The aim was to identify, among 10 crystals of space group R3m, a crystal whose band gap equals 2.13 eV to within 0.10 eV. Calculations at the PBE0 level were run with VASP 6.6.1 for one candidate at a time. All structures had been relaxed previously, using PBE.

Known values of the mean atomic mass for the candidates are listed as follows.

| candidate | mean atomic mass (u) |
|---|---|
| ZrTiPb2O6 | 65 |
| Mg2Zn3SeS4 | 45 |
| Ge2SiN4 | 33 |
| LiCuBrF | 42 |
| Si6SnPb | 62 |
| Si3Ge7 | 59 |
| Zn4HgS5 | 62 |
| BiSb | 165 |
| ZnHgTeS | 106 |
| GeTe | 100 |

In earlier results for crystals of space group R3m, candidates with a higher mean atomic mass mostly showed a smaller band gap. The search is directed accordingly.

The first candidate was ZrTiPb2O6, for which a band gap of 4.96 eV was obtained. A result above the target was obtained, so BiSb was selected, having a higher mean atomic mass of 165 u. The calculation gave 0.65 eV. A result below the target was obtained, so ZnHgTeS was selected, having a lower mean atomic mass of 106 u. The calculation gave 1.13 eV. The value falls short of the target. Accordingly, GeTe, whose mean atomic mass is lower at 100 u, was calculated next and yielded 1.42 eV. The search was stopped after four runs. As follows from the results collected and the rule applied, the wanted crystal should have a mean atomic mass between 65 u and 100 u. No candidate in this interval remains to be tried. Of the values obtained, 1.42 eV for GeTe came closest to 2.13 eV.